# Target density of Zn2SiGeN4 (P2_1): determination of the share of Zn replaced by Mg

At which share of Zn replaced by Mg does the density of Zn2SiGeN4 (P2_1) reach 3.79 g/cm³, within 0.09 g/cm³? Calculations with PBEsol in VASP answer this. Settings other than 0, 25, 50, 75 and 100 % are not available.

First run: 50 %, with 4.66 g/cm³. Since the result is too high and the direction is not yet known, a second run at 100 % follows, giving 3.81 g/cm³. The result is within the tolerance, so the search stops here, after two runs.